This section looks among 11 crystals of space group Pm for one whose minimum direct gap lies within 0.080 eV of 1.008 eV. Each candidate was calculated in turn with r2SCAN in GPAW 26.7.0. The structures used here had previously been relaxed with PBEsol.

For all candidates the mean atomic mass is known beforehand, as shown here.

| candidate | mean atomic mass (u) |
|---|---|
| Al5GaP6 | 32.5 |
| Ga5InAs3P3 | 65.1 |
| ZnCd3Te2Se2 | 102.0 |
| TaSbO5 | 54.7 |
| GaIn2BN4 | 45.8 |
| Na2TaNbO6 | 41.6 |
| AlGa2As2P | 57.9 |
| AlGa2InAs4 | 72.6 |
| Ga3AlN4 | 36.5 |
| Zn2CdSnO4 | 53.2 |
| Ga2In2As3P | 78.1 |

Earlier results show a tendency among crystals of space group Pm: a higher mean atomic mass mostly goes with a smaller minimum direct gap. This served as a guide for the choice.

I began with Ga2In2As3P, which gave 0.592 eV. As the result was below the target, the next candidate needed a lower mean atomic mass. Ga5InAs3P3, with 65.1 u, gave 1.313 eV. From the last two results, a linear estimate pointed to a mean atomic mass of about 70.6 u. Among the remaining candidates, AlGa2InAs4 was closest, with 72.6 u, and its result was 1.036 eV. The calculation for AlGa2InAs4 gave 1.036 eV, which meets the target of 1.008 eV.